At what strain along [001] under uniaxial stress does the volume per atom of VZn4AlO8 (P2/m) come to 10.64 Å³, within 0.01 Å³? To answer this, we ran calculations with PBE in Quantum ESPRESSO 7.5 at a sequence of settings. The calculations could only be carried out at 0, +0.8, +1.6 and +2.4 %, so the answer has to be read from these settings.

Our starting point was 0 %, where the calculation gave 10.50 Å³. The value obtained so far was too low, and since stretching a crystal usually gives it more volume, the search moved to +1.6 %, which gave 10.59 Å³. A linear estimate from the latest two points places the target at roughly +2.49 %, and the run at the nearest setting, +2.4 %, returned 10.64 Å³. The result matches the target of 10.64 Å³ within the tolerance, and with three runs made the search was finished.

To close this part of the report, the table below sets out each run in the order in which it was made.

\begin{tabular}{lr}
\hline
strain (\%) & volume per atom (Å³) \\
\hline
0 & 10.50 \\
1.6 & 10.59 \\
2.4 & 10.64 \\
\hline
\end{tabular}